**Selecting a crystal with a target shear modulus from crystals that contain arsenic**

We searched 14 crystals that contain arsenic for a crystal whose shear modulus equals 49 GPa to within 1 GPa, calculating one candidate at a time with PET-OMat-S in UPET.

For each candidate, the volume per atom was already available from earlier calculations and is listed here.

```
candidate      structure  volume per atom (Å³)
Ga5BAs6             P3m1                  22.1
AlTlAsP               Cc                  25.6
In4SbAs2P           Cmmm                  24.4
Cd2GeSnAs4            P1                  28.3
AlGa2As3            Imm2                  23.7
Al2GaInSb2As2         Pm                  28.3
Ga3In4Sb6As          R3m                  32.7
NiAs2               Pa-3                  16.2
InSbAsN             P3m1                  23.4
In4SbAsP2           Amm2                  29.7
B4As2PN            P-42m                  11.2
Mg4ZnCdAs4         P-4m2                  21.1
GaIn2As3           I-4m2                  27.7
Ga3InAs4           P-43m                  25.3
```

Among crystals that contain arsenic, earlier results showed that the shear modulus was mostly lower where the volume per atom was larger, and candidates were chosen accordingly.

For B4As2PN, the first crystal calculated, the result was 142 GPa.

Since the value exceeded the target, the next candidate had a larger volume per atom. This was GaIn2As3 (27.7 Å³), which gave 28 GPa.

A linear estimate from the two most recent results put the target near a volume per atom of 24.7 Å³. The closest remaining candidate was In4SbAs2P, with 24.4 Å³, which yielded 19 GPa.

With In4SbAs2P, the value departed from the target, contrary to the guide. Since the volume per atom was evidently not the only influence, more candidates were tried. As the last result was too low, the search moved to a smaller volume per atom and took Ga5BAs6 (22.1 Å³), giving 41 GPa.

Fitting a straight line to the last two points gave a volume per atom of roughly 21.3 Å³ for the target. The candidate nearest to this, Mg4ZnCdAs4 (21.1 Å³), gave 29 GPa.

For Mg4ZnCdAs4, the value moved away from the target in spite of the rule of thumb. Other factors besides the volume per atom evidently played a role, and further candidates were calculated. The next candidate, NiAs2, was chosen for its smaller volume per atom of 16.2 Å³, because the previous value was too low. It gave 49 GPa.

This matched the target of 49 GPa within the tolerance, so this crystal was the one being looked for.